This search looks for the share of S replaced by Te at which SnS2 (P4_2/nmc) reaches a band gap of 2.53 eV, within 0.10 eV. I ran the calculations with HISS in the unnamed code. All structures used here had first been relaxed with r2SCAN+D3(BJ). My runs are restricted to a fixed set of settings, namely 0, 12.5, 75 and 100 %.

I began with a run at 100 %, which gave 0.65 eV. Because the first result was too low at the extreme setting, only one side of the range is left to search. I took 12.5 % next and obtained 1.43 eV.

The value moved the right way, but not enough. The next run, at 0 %, gave 2.56 eV. The result lies within the tolerance of the target, so no further runs are needed.